**Finding a crystal with a chosen effective hole mass among crystals that contain gallium**

This section searches 9 crystals that contain gallium for one with an effective hole mass of 0.148 mₑ. A deviation of 0.008 mₑ is allowed. Each candidate is calculated separately with optB88-vdW in VASP. A relaxation with PBE+D3(BJ) was done first. The calculations here use the resulting structures.

Earlier calculations give the minimum direct gap for every candidate. We collect them in the following table.

```
candidate	structure	minimum direct gap (eV)
Ga7InSe8	P3m1	0.518
Ga2SeS	P3m1	1.024
GaInS2	P6_3mc	0.898
Ga2TeSe	P6_3mc	0.309
GaInSe2	P6_3mc	0.321
Ga3InSe2S2	P3m1	0.755
GaS	P6_3mc	1.551
Ga8TeSe7	P3m1	0.448
GaInSeS	P-6m2	0.533
```

Earlier results for crystals that contain gallium show a trend. Those with a larger minimum direct gap mostly have a larger effective hole mass. We use this to guide the choice. I started with GaInSeS. The calculation gives 0.339 mₑ. The last result is above the target. So I looked for a smaller minimum direct gap. Ga2TeSe has a minimum direct gap of 0.309 eV and gives 0.151 mₑ. The result lies within the tolerance. This crystal is the answer, found after two runs.